The target is an effective electron mass of 0.14 mₑ, within 0.03 mₑ, among 13 crystals that contain scandium. We evaluate the candidates singly with PBEsol in VASP. Earlier calculations give the band gap of each candidate, as the table lists.

| candidate | band gap (eV) |
|---|---|
| LiLu4ScS8 (F-43m) | 2.0 |
| BaSc2ZrO6 (P2_1/c) | 3.2 |
| Sr2ScTaO6 (R-3) | 3.5 |
| Ba2SrSc2S6 (I4mm) | 1.0 |
| ScGaInBN4 (P2/m) | 1.3 |
| BaScAlB2O7 (R3) | 4.6 |
| K2ScTlBr6 (Fm-3m) | 2.7 |
| ScInAg2S4 (I-4) | 1.5 |
| YScAlInN4 (Pm) | 1.0 |
| ScBiSO2 (Cmcm) | 1.4 |
| ScAl3B2N6 (P1) | 2.6 |
| Mg2Sc2AlGaO8 (Pm) | 3.6 |
| Y2ScIn5N8 (Pm) | 0.9 |

The choice follows a trend in earlier results for crystals that contain scandium: a larger band gap usually comes with a larger effective electron mass.

The first candidate is Sr2ScTaO6, and its effective electron mass comes out as 0.73 mₑ. The result exceeds the target. We therefore pick Ba2SrSc2S6, whose band gap is smaller at 1.0 eV, and obtain 0.92 mₑ. Ba2SrSc2S6 breaks the rule of thumb, since its result moves away from the target. Other factors besides the band gap matter, so the search continues. Since the value lies above the target, we choose a smaller band gap and calculate Y2ScIn5N8 (0.9 eV), which gives 0.13 mₑ. It is the crystal the search is after, so no further candidate is checked.